Among 10 crystals that contain copper, one is sought whose density lies within 0.20 g/cm³ of 8.06 g/cm³. Each candidate is calculated in turn with PBE in the unnamed code. The candidates with their known mean atomic mass are as follows.

```
candidate	mean atomic mass (u)
Sr2Cu6P5 (I4/mmm)	54.72
InCuSe2 (P-4m2)	84.08
CuHgPb2O4 (P4/mmm)	92.82
LaAl3Cu (I4mm)	56.68
Al2CuIr (Cmme)	77.43
InCu (P4/mmm)	89.18
Cd2CuSnO4 (P4mm)	58.88
Lu2Ga8Cu (P4/mmm)	88.30
CuBiCl4 (Cmmm)	69.05
LaCuSO (P4/nmm)	62.63
```

For crystals that contain copper, previous results show that the density is mostly higher where the mean atomic mass is higher. The next candidate is chosen with this in mind.

CuBiCl4 is calculated first, giving a density of 4.24 g/cm³. Below target. Next: CuHgPb2O4, higher mean atomic mass (92.82 u). Result: 8.94 g/cm³. Estimate (straight line through the last two results): mean atomic mass about 88.37 u. Nearest remaining: Lu2Ga8Cu (88.30 u). Result: 8.02 g/cm³. The crystal sought has thus been found, and the search is complete.